There are 12 crystals that contain arsenic to choose from. We look for one with a bulk modulus of 98.89 GPa, within 6.00 GPa. The bulk modulus is calculated with PBEsol in the unnamed code, one candidate at a time. For each candidate, the mean nearest-neighbour distance is already known from previous calculations. The table collects them.

```json
[
  {"candidate": "Ga2In5As7 (R3m)", "mean nearest-neighbour distance (Å)": 2.560},
  {"candidate": "Ga5AsP3N (R3m)", "mean nearest-neighbour distance (Å)": 2.242},
  {"candidate": "TaWMoAs3 (R3)", "mean nearest-neighbour distance (Å)": 2.554},
  {"candidate": "Al3B2AsP4 (R3m)", "mean nearest-neighbour distance (Å)": 2.161},
  {"candidate": "Sc3AgAs2Se2 (P-4m2)", "mean nearest-neighbour distance (Å)": 2.585},
  {"candidate": "AlGa2As3 (I-4m2)", "mean nearest-neighbour distance (Å)": 2.452},
  {"candidate": "LiAsSe2 (R-3m)", "mean nearest-neighbour distance (Å)": 2.697},
  {"candidate": "In2AsP (Pm)", "mean nearest-neighbour distance (Å)": 2.574},
  {"candidate": "KAsO2 (R-3m)", "mean nearest-neighbour distance (Å)": 2.327},
  {"candidate": "Ga3AlAs4 (P-4m2)", "mean nearest-neighbour distance (Å)": 2.452},
  {"candidate": "B6AsN5 (Cm)", "mean nearest-neighbour distance (Å)": 1.604},
  {"candidate": "K4CdAsP (R3m)", "mean nearest-neighbour distance (Å)": 2.925}
]
```

Earlier data on crystals that contain arsenic help here. In these, the bulk modulus is mostly lower where the mean nearest-neighbour distance is larger. This tells us which candidate to try.

The first calculation is for Ga2In5As7. It gives 58.09 GPa.

The result is below the target. The next candidate should have a smaller mean nearest-neighbour distance. We take KAsO2, whose mean nearest-neighbour distance is 2.327 Å. It gives 95.57 GPa.

The value agrees with 98.89 GPa within the tolerance. So this crystal is the one we wanted.